Among 10 films that contain indium, we look for an ionisation energy of 4.813 eV, within 0.030 eV. Calculations with PBE+D3(BJ) in VASP handle one candidate at a time. The geometries used here were relaxed in advance with PBEsol.

Each candidate's band gap is already known from past calculations. The table gathers them in one place.

```
candidate          crystal structure                     film  band gap (eV)
Al2InP3(11-20)                  P3m1                    7.9 Å           1.40
In2SbAs(110)                       –   9 Å, Sb at the surface           0.65
InAs(110)                          –  11 Å, As at the surface           0.68
AlInAsP(11-20)                  P3m1                    8.1 Å           1.48
AlGaInN3(010)                     Cm                    9.7 Å           1.21
GaInAs2(11-20)                   R3m                    8.3 Å           1.04
GaInSbAs(11-20)                  R3m                    4.3 Å           1.22
In2AsP(110)                        –    9 Å, P at the surface           0.93
In2AsN(110)                        –    9 Å, N at the surface           0.17
Ga2InSb2As(11-20)               P3m1                    8.6 Å           0.73
```

In earlier results for films that contain indium, those with a larger band gap mostly had a higher ionisation energy. This rule shapes which candidate comes next.

The first candidate is AlInAsP(11-20). Its ionisation energy comes out at 5.312 eV.

The result is too high. The next pick is In2AsP(110), with a smaller band gap of 0.93 eV. It returns 5.091 eV.

Following a straight line through the last two points leads to a band gap of about 0.24 eV. Among the remaining crystals, In2AsN(110) is closest, at 0.17 eV. It yields 4.785 eV.

It lies within the tolerance, so this is the crystal that was sought. The search took three runs.